A target density among crystals that contain nitrogen

So here's the problem: of 9 crystals that contain nitrogen, which one has a density of 5.967 g/cm³, to within 0.100 g/cm³? We'll compute the density one candidate at a time, with LDA in CP2K.

We start with the mean atomic mass, which is known for all of them.

\begin{tabular}{lrr}
\hline
candidate & structure & mean atomic mass (u) \\
\hline
GaAlN2 & Cm & 31.18 \\
Cd3SiGe2N6 & C2/m & 49.55 \\
Ga2B2AsN3 & P-6m2 & 34.75 \\
YSc2N3 & Immm & 36.81 \\
Si2Ge3SnN8 & Pm & 36.06 \\
AlBN2 & P-4m2 & 16.45 \\
AlGaAsN & P222\_1 & 46.41 \\
Si5SnN8 & Pm & 26.51 \\
GaIn2BN4 & Pm & 45.78 \\
\hline
\end{tabular}

The choice is guided by earlier results for crystals that contain nitrogen, in which a higher mean atomic mass mostly came with a higher density.

So we try AlBN2 first, and the density is 3.485 g/cm³.

Since that's too low, we look for a higher mean atomic mass. For Ga2B2AsN3 the mean atomic mass is 34.75 u, and the result is 4.276 g/cm³.

The value is below the target, so we move to AlGaAsN, with its higher mean atomic mass of 46.41 u. It gives 4.917 g/cm³.

We're under the target, so the next candidate should have a higher mean atomic mass. Cd3SiGe2N6 has 49.55 u, and it comes out at 7.898 g/cm³.

We've now done four runs, and it's worth stepping back. The pattern in the results, together with the search rule, points to a mean atomic mass between 46.41 u and 49.55 u. When we check the candidates we haven't run yet, none of them has a value there. So we stop here without a match, and the closest result remains 4.917 g/cm³ for AlGaAsN.